# Density across crystals that contain nitrogen: locating a target value

To find a crystal with a density of 5.5 g/cm³ within 0.2 g/cm³ among 12 crystals that contain nitrogen, candidates are calculated one after another with PBEsol in VASP.

Each candidate comes with a known mean atomic mass, listed here.

| candidate | structure | mean atomic mass (u) |
|---|---|---|
| Lu3InN4 | P4/mmm | 87 |
| In2B2PN3 | Amm2 | 41 |
| MnSnBiN | P3m1 | 99 |
| NbMoCN | P3m1 | 54 |
| ZrMo3N4 | P-3m1 | 54 |
| YInN2 | P-3m1 | 58 |
| NbCrN2 | P3m1 | 43 |
| YScIn2N4 | R3m | 52 |
| HfTaN | P31m | 124 |
| ZrTiCr2N4 | Pmm2 | 37 |
| Ta3SbN4O4 | Cm | 65 |
| ScInB2N4 | P3m1 | 30 |

Among crystals that contain nitrogen, a higher mean atomic mass mostly goes with a higher density, according to earlier results. The search uses this trend to pick the next candidate.

1. First, Ta3SbN4O4 is calculated, giving a density of 8.0 g/cm³.
2. Since the result exceeds the target, the next choice is In2B2PN3, whose mean atomic mass of 41 u is lower. It yields 5.5 g/cm³.

This is the crystal that matches 5.5 g/cm³, found after two runs.